It was to be determined at which strain along [010] under uniaxial stress the volume per atom of AlGa2As3 (Imm2) comes to 23.623 Å³ within 0.010 Å³. Calculations were performed with SevenNet at the SevenNet-0 level. Calculations can be performed only at the following settings: -0.8, 0, +0.8 and +1.6 %.

A first calculation was made at 0 %, yielding 23.700 Å³.

A value that is too high has been obtained up to this point. Since stretching a crystal usually gives it more volume, the setting −0.8 % is selected next, and the result is 23.619 Å³.

This lies within the tolerance, and the search is ended.